Task: find the biaxial strain in the (100) plane at which the strain normal to the plane of MgB2H8 (P4_2nm) reaches -1.10 %, within 0.10 %. Calculations with r2SCAN in VASP. Runs are available only at -1, -0.5, +0.5 and +1 %.

Run 1, at +0.5 %: -0.47 %. The result is too high, and a crystal that is stretched in a plane usually gets thinner across it. That points to +1 %, which was run next and gives -1.08 %. That meets the tolerance. No further runs needed.